Tuning the mean nearest-neighbour distance of SiO2 (rutile) by pressure

Here we look for the pressure at which the mean nearest-neighbour distance of SiO2 (rutile) equals 1.7525 Å, within 0.0010 Å, based on PBEsol calculations in SIESTA. Runs are available only at the following settings: 0, 4, 8 and 16 GPa.

At 8 GPa, the starting point, the result is 1.7619 Å. Going to 16 GPa is the natural next step, because the value is too high and pressure usually brings the atoms closer together. The run at 16 GPa gives 1.7519 Å. This result is close enough to the target of 1.7525 Å, and the search stops after two runs. To hit 1.7525 Å exactly, interpolation between the runs gives a setting of about 15.52 GPa.